**Selecting among crystals that contain zinc by minimum direct gap**

Which of 10 crystals that contain zinc has a minimum direct gap of 1.096 eV, within 0.030 eV? To answer this, the candidates are calculated one at a time with PBEsol in Quantum ESPRESSO 7.5. The structures used here come from an earlier relaxation with PBE. For each candidate, the known mean atomic mass is listed below.

| candidate | structure | mean atomic mass (u) |
|---|---|---|
| Zn3CdSe4 | P3m1 | 78 |
| Zn3Cd3Se5S | P3m1 | 80 |
| ZnF2 | rutile | 34 |
| Zn6Se5S | P3m1 | 68 |
| ZnIn2O4 | spinel | 51 |
| MgZn2O3 | Cm | 34 |
| Zn3CdS4 | P3m1 | 55 |
| MgZnCdSe3 | P3m1 | 73 |
| MgZn5Cd2Se8 | P3m1 | 75 |
| Zn3CdTe4 | P3m1 | 102 |

Earlier results for crystals that contain zinc show that those with a higher mean atomic mass mostly have a smaller minimum direct gap. This guides the choice.

The first candidate is Zn3Cd3Se5S. Its minimum direct gap comes out as 0.516 eV.

The value is too low. So the search moves to a lower mean atomic mass. The next candidate is MgZnCdSe3 (73 u), which gives 0.832 eV.

On a straight line through the last two points, the target lies at a mean atomic mass of about 67 u. Zn6Se5S, with 68 u, is nearest among those left. Its result is 1.110 eV.

This crystal fits. Three runs were made in all.